**A search among films with (110) faces for a chosen electron affinity**

I sought, among 11 films with (110) faces, a crystal with an electron affinity of 4.782 eV within 0.100 eV. The electron affinity was computed with HSEsol in VASP 6.6.1, one candidate at a time. The geometries come from an earlier relaxation with PBE. Earlier calculations provide the band gap of every candidate, and I collect them here.

| candidate | crystal structure | film | band gap (eV) |
|---|---|---|---|
| NaLaO2(110) | I4_1/amd | 8.5 Å | 2.9 |
| CsH(110) | CsCl type | 10.9 Å | 2.7 |
| Ge6P2N4O3(110) | – | 9 Å, P at the surface | 1.2 |
| GaCuS2(110) | I-42d | 7.6 Å | 2.5 |
| ScAlN2(110) | P4/mmm | 6.5 Å | 2.3 |
| BSb(110) | zinc blende | 7.5 Å | 0.9 |
| CdS(110) | zinc blende | 4.1 Å | 3.0 |
| CdPdO2(110) | Pmna | 3.5 Å | 1.9 |
| KI(110) | CsCl type | 6.1 Å | 4.1 |
| Zr2Sn3O10(110) | – | 7 Å, Zr at the surface | 3.3 |
| InN(110) | zinc blende | 7.1 Å | 1.3 |

To choose among the candidates, I rely on a trend seen in earlier results for films with (110) faces: where the band gap is larger, the electron affinity is mostly smaller.

For GaCuS2(110), the first candidate, I obtain 3.725 eV. As the value is too low, I went on to CdPdO2(110), whose band gap of 1.9 eV is smaller. The calculation gives 4.599 eV. The result is below the target. Moving to a smaller band gap, I took Ge6P2N4O3(110), at 1.2 eV, which gives 4.907 eV. From the last two results, a linear estimate gives a band gap of about 1.5 eV for the target. The candidate left with the closest band gap is InN(110) (1.3 eV), and it gives 4.733 eV. That matches the target of 4.782 eV, and the search among the crystals is complete.